### Screening crystals that contain indium for a target volume per atom

This search goes through 9 crystals that contain indium to find one with a volume per atom of 14.758 Å³ within 0.700 Å³. The calculations use HSE06 in VASP 6.6.1, one crystal at a time. Known values of the mean atomic mass for the candidates are collected in this table.

| candidate | structure | mean atomic mass (u) |
|---|---|---|
| InCdAgSiSe4 | I-4 | 84.88 |
| GaInCd4Ag2Se8 | Amm2 | 92.61 |
| Na2InH4BrO4 | P4/nmm | 25.73 |
| VInO4 | P2/c | 38.29 |
| InAgTeSe | Cc | 107.32 |
| In2SbAs | P3m1 | 106.58 |
| AlInO2 | I4mm | 43.45 |
| In6TeSe2S12 | I4/m | 64.72 |
| ZnIn2SnP4 | Pmm2 | 67.20 |

For crystals that contain indium, previous results indicate that the volume per atom is mostly larger where the mean atomic mass is higher. This trend is used to choose candidates.

A first calculation, for InCdAgSiSe4, yields 28.952 Å³.

Since the value is too high, the next candidate is Na2InH4BrO4, with a lower mean atomic mass of 25.73 u. Its result is 13.899 Å³.

From a linear estimate through the last two results, the target lies near a mean atomic mass of 29.11 u. The closest remaining candidate is VInO4, at 38.29 u, which gives 10.937 Å³.

The step to VInO4 increased the distance to the target. Clearly the mean atomic mass does not account for everything, so we continue. To bring the value up, we go to a higher mean atomic mass. The candidate AlInO2, at 43.45 u, gives 14.989 Å³.

This crystal is the one sought, and the search ends with four runs in total.